### Finding the thickness of a film with (100) faces that gives VO2 (P4_2/mnm) a chosen work function

Calculations with LDA in VASP determine the thickness of a film with (100) faces that brings the work function of VO2 (P4_2/mnm) to 6.00 eV within 0.01 eV. Calculations can be run at 4.5, 6.8, 9.1 and 11.3 Å and at no other settings.

First run at 4.5 Å gives 5.66 eV.

The first run used the extreme setting, and its value was too low, so only settings on one side remain. Next is 9.1 Å, giving 6.00 eV.

That matches 6.00 eV within tolerance, and the search stops here, after two runs.